Finding the pressure that gives K2NiF4 (I4/mmm) the wanted volume per atom

At what pressure does K2NiF4 (I4/mmm) reach a volume per atom of 14.58 Å³, within 0.03 Å³? To find out, I run calculations with r2SCAN+rVV10 in the unnamed code. The calculations can be set up at 0, 0.3, 0.7, 1.5, 3, 5, 7.5 and 10 GPa, and at no other settings.

I start at 0.7 GPa, which gives 14.49 Å³. The value so far is too low. Since pressure lowers the volume per atom, the next run moves to 0 GPa, which gives 14.65 Å³. A straight line through the last two runs reaches the target at about 0.31 GPa. The nearest available setting is 0.3 GPa, which gives 14.58 Å³. That is close enough to the target of 14.58 Å³, and the search stops after three runs.